Locating a prescribed longitudinal speed of sound among crystals that contain palladium

The aim of this search is to find which of 12 crystals that contain palladium has a longitudinal speed of sound of 4.507 km/s, within 0.090 km/s. The longitudinal speed of sound is calculated for one candidate at a time with PET-OMat-S in UPET 0.3.1. Earlier calculations give the following values of the mean nearest-neighbour distance for the candidates.

| candidate | mean nearest-neighbour distance (Å) |
|---|---|
| HfPdSi2 (Pmc2_1) | 2.5278 |
| CuPdSn2 (P-3m1) | 2.6961 |
| Pd5PtSi2Ge (Amm2) | 2.4756 |
| PdPtGe (Pm) | 2.5325 |
| Fe4CoPd5 (P4/mmm) | 2.6759 |
| PdTe2 (Pa-3) | 2.7683 |
| Fe2CoPd (I4/mmm) | 2.5929 |
| CoPdRuSi6 (P3m1) | 2.3679 |
| CoNi2Pd (R3m) | 2.4981 |
| BaPd2Bi2 (P4/mmm) | 2.9891 |
| InPd2Sb (Pmn2_1) | 2.7159 |
| ZrNb2PdSi4 (Pm) | 2.5103 |

Within crystals that contain palladium, earlier results suggest that the longitudinal speed of sound is mostly lower where the mean nearest-neighbour distance is larger. The candidates are chosen with this in mind.

The search started from PdPtGe, for which the calculated longitudinal speed of sound is 4.019 km/s. The last result is too low, so a crystal with a smaller mean nearest-neighbour distance was taken next: CoNi2Pd, with a mean nearest-neighbour distance of 2.4981 Å. It gave 5.516 km/s. The result lies above the target. Accordingly, HfPdSi2 was selected, whose mean nearest-neighbour distance of 2.5278 Å is larger. Its calculation yielded 4.554 km/s. The result matches the target of 4.507 km/s, so this is the crystal that was looked for.